Strain along [001] under uniaxial stress as a control on the transverse strain of YScAlInN4 (Cm)

Using PBE in VASP 6.6.1, we searched for the strain along [001] under uniaxial stress giving a transverse strain of 0.26 % for YScAlInN4 (Cm), to within 0.05 %. Runs were possible only at -2.4, -1.2, +1.2 and +2.4 %.

At +2.4 %, the first result was -0.51 %.

So far the value had been too low. As a crystal that is stretched in one direction usually shrinks across it, the search continued at +1.2 %, where the result was -0.26 %.

Following a straight line through the previous two runs to about -1.3 %, we ran at the nearest setting, -1.2 %, and obtained 0.27 %.

This was within the tolerance, and the search ended after three runs.

All runs are collected in the following table in the order they were carried out.

| strain (%) | transverse strain (%) |
|---|---|
| 2.4 | -0.51 |
| 1.2 | -0.26 |
| -1.2 | 0.27 |